## How the mean nearest-neighbour distance of MoSeS (single layer) depends on biaxial strain in its plane

At what biaxial strain in its plane does the mean nearest-neighbour distance of MoSeS (single layer) come to 2.4405 Å, to within 0.0010 Å? I looked for it with PBEsol, run in Quantum ESPRESSO 7.5. The runs are limited to 0, +1, +2 and +3 %.

At 0 %, the first result is 2.4335 Å. Right now the value is too low. Since stretching a crystal usually moves its atoms apart, I moved to +1 %. The value there is 2.4403 Å. That result meets the target within the tolerance. No further runs are needed.